Calculations with PET-OMat-S in UPET are used to identify which of 11 crystals that contain silicon has a bulk modulus of 51 GPa, to within 5 GPa. They are done one candidate at a time.

The table below lists the mean nearest-neighbour distance of every candidate, taken from earlier calculations.

| candidate | mean nearest-neighbour distance (Å) |
|---|---|
| ZrHfTi2Si4 (Pm) | 2.54 |
| Co6MoSi6 (P6/mmm) | 2.36 |
| TiCo6Si3Ge3 (P-6m2) | 2.38 |
| LaYAl2Si2 (Imm2) | 2.68 |
| Nb4Zn2Al6AgSi3 (Pmm2) | 2.66 |
| SrGaSi (Pmna) | 2.70 |
| Co2Ni3Si10 (Immm) | 2.31 |
| Mg3SiGe2N6 (P31c) | 1.83 |
| Co3SiGe (P-6m2) | 2.29 |
| Zr2GaSi3 (C2/m) | 2.60 |
| CaSiGe (R3m) | 2.70 |

In earlier results for crystals that contain silicon, the mean nearest-neighbour distance and the bulk modulus mostly move in opposite directions: a larger mean nearest-neighbour distance goes with a lower bulk modulus. This is used to select the next candidate. The calculation for LaYAl2Si2, the first candidate, yields 80 GPa. The value is above the target, which points to a larger mean nearest-neighbour distance. Accordingly, SrGaSi (mean nearest-neighbour distance 2.70 Å) is calculated and gives 48 GPa. With this value the target of 51 GPa is met within the tolerance, and this crystal is taken as the one sought.